This search goes through 13 elemental crystals looking for a minimum optical phonon frequency of 85 cm⁻¹ within 5 cm⁻¹. The minimum optical phonon frequency of each candidate comes from a separate WC calculation in SIESTA.

From earlier calculations, the volume per atom of every candidate is already known:

\begin{tabular}{lr}
\hline
candidate & volume per atom (Å³) \\
\hline
Al (P6\_3/mmc) & 16.418 \\
Sc (hcp) & 23.616 \\
Rh (hcp) & 13.715 \\
Ti (hcp) & 16.802 \\
Lu (hcp) & 27.293 \\
Li (hcp) & 20.298 \\
Co (hcp) & 10.439 \\
In (P6\_3/mmc) & 25.818 \\
Zr (hcp) & 22.558 \\
La (P6\_3/mmc) & 34.597 \\
Si (P6\_3/mmc) & 20.371 \\
Sn (I4\_1/amd) & 27.528 \\
Ni (hcp) & 10.477 \\
\hline
\end{tabular}

Previous results for elemental crystals show minimum optical phonon frequency mostly decreasing as volume per atom increases, so the candidates are chosen with that in mind.

To begin, we calculate Lu and obtain 75 cm⁻¹. Since we fell short, the next choice is In, with a smaller volume per atom of 25.818 Å³. Its result is 15 cm⁻¹. The rule of thumb did not hold for In, whose result moved away from the target. So volume per atom alone does not decide it. We need to go up, so we try Al, whose volume per atom of 16.418 Å³ is smaller. The calculation gives 84 cm⁻¹. The result lies within the tolerance, which makes this crystal the answer.